# Screening crystals of space group I4mm for a given mean nearest-neighbour distance

Using SevenNet with SevenNet-0, the mean nearest-neighbour distance is calculated for candidates from 12 crystals of space group I4mm, one at a time, until one reaches 2.028 Å within 0.040 Å. Each candidate's mean atomic mass is known beforehand and is given in the table below.

| candidate | mean atomic mass (u) |
|---|---|
| ZrHfPb2O6 | 78 |
| SrCaTi2O6 | 32 |
| HfTi2N2O | 53 |
| BaIn2AuGe | 127 |
| BaNb2Al2Pb3O12 | 60 |
| SrTiCuO4 | 38 |
| LaAl3Hg | 84 |
| BaLaMn2Sb4 | 109 |
| GaInBN3 | 40 |
| TaVO5 | 45 |
| ZrTiGe2O6 | 38 |
| KYZn6P5 | 52 |

Previous results show a tendency, within crystals of space group I4mm, for a higher mean atomic mass to go with a larger mean nearest-neighbour distance. This informs the order in which candidates are examined. The search starts with BaLaMn2Sb4, which gives 3.025 Å. Since the result is above the target, SrTiCuO4 is chosen next for its lower mean atomic mass of 38 u. Its result is 2.024 Å. SrTiCuO4 meets the target with 2.024 Å, after two runs.